Our target is a net spin moment per atom of 0.87 μB, with a tolerance of 0.06 μB. The candidates are 13 films that contain aluminium. We compute their net spin moments per atom one by one with PBE in CP2K 2026.2.

For each candidate, the density of states near the Fermi level is known from earlier work. We list them here.

| candidate | crystal structure | film | DOS within 0.2 eV of the Fermi level (states/eV per atom) |
|---|---|---|---|
| Al2Fe3Ni5(110) | – | 9 Å, Al at the surface | 0.768 |
| Mn4Al2PbSb(100) | – | 10 Å, Pb at the surface | 0.751 |
| Al3CoNi2(010) | Cmmm | 6.1 Å | 0.501 |
| Mn4Al2BiSb(100) | – | 10 Å, Bi at the surface | 0.749 |
| Al2CoNi(001) | Cmcm | 8.2 Å | 0.577 |
| Al2Fe3Ru3(110) | – | 8 Å, Ru at the surface | 0.996 |
| AlFe3(110) | Fm-3m | 4.1 Å | 0.897 |
| Ti5Al3Si2(110) | – | 10 Å, Si at the surface | 0.824 |
| Mn4Al2SbAs(100) | – | 10 Å, As at the surface | 0.648 |
| TiAl5Co(001) | – | 13 Å, Ti at the surface | 0.614 |
| Li3Al2Fe3(110) | – | 8 Å, Li at the surface | 0.675 |
| Mn2AlSb(100) | – | 10 Å, Sb at the surface | 0.718 |
| Al2Co3(0001) | – | 10 Å, Al at the surface | 0.873 |

Earlier results for films that contain aluminium show a trend. Those with a higher density of states near the Fermi level mostly have a larger net spin moment per atom. We use this to guide the choice.

First we take Al2Fe3Ru3(110). Its net spin moment per atom is 0.97 μB.

This is too high. So we choose a crystal with a lower density of states near the Fermi level: AlFe3(110), with 0.897 states/eV per atom. It gives 1.83 μB.

This is unexpected. The result for AlFe3(110) is further from the target, although its density of states near the Fermi level pointed the other way. Other factors besides the density of states near the Fermi level must matter. We carry on. We are above the target. We therefore move to a lower density of states near the Fermi level. The candidate Li3Al2Fe3(110) has 0.675 states/eV per atom and gives 0.84 μB.

The tolerance is met. We have found the crystal after three runs.